This search looks for the biaxial strain in the (110) plane that brings the band gap of SiC (zinc blende) to 1.01 eV (tolerance 0.01 eV). Calculations use PBEsol in Quantum ESPRESSO 7.5. The available settings are limited to 0, +1, +2 and +3 %, and the answer must be sought among these.

We started at +2 % and got 1.08 eV. Above target. A second run at 0 % should show the direction. It gives 1.24 eV.

From a straight line through the two latest results, the target should be near +2.9 %. At +3 %, the closest option, the result is 1.01 eV. That matches 1.01 eV within the tolerance. Search finished.